The search covers 13 crystals that contain phosphorus and stops at one whose shear modulus is 19.4 GPa, within 0.4 GPa. Calculations use GFN1-xTB in tblite 0.8.0, one candidate per run.

For each candidate, the volume per atom is already known from earlier calculations:

| candidate | volume per atom (Å³) |
|---|---|
| Al2In3As3P2 (R3m) | 24.5 |
| Al3Ga2InAs3P3 (Cm) | 22.6 |
| AlGa2In3As3P3 (P31m) | 24.1 |
| Al2Ga2SbAs2P (Aem2) | 23.5 |
| Al4GaAs4P (I-4) | 22.0 |
| B6PN5 (P-62m) | 9.9 |
| Al2Ga3As4P (Cm) | 22.8 |
| Al3As2P (Cmc2_1) | 21.5 |
| Al5AsP4 (Cm) | 21.5 |
| AlGa4As3P2 (Cm) | 22.9 |
| Al3Ga5As4P4 (Cm) | 22.5 |
| Al5SbP4 (Imm2) | 21.9 |
| Ga6SbAs2P3 (P3m1) | 24.0 |

In crystals that contain phosphorus, the shear modulus is mostly lower when the volume per atom is larger, as earlier results show. The search uses this trend to pick candidates. The search starts with AlGa4As3P2, which gives 32.6 GPa. The result is too high, so the next candidate has a larger volume per atom: Al2In3As3P2, with 24.5 Å³. It gives 19.2 GPa. This crystal is the one that was looked for, and the search ends after two runs.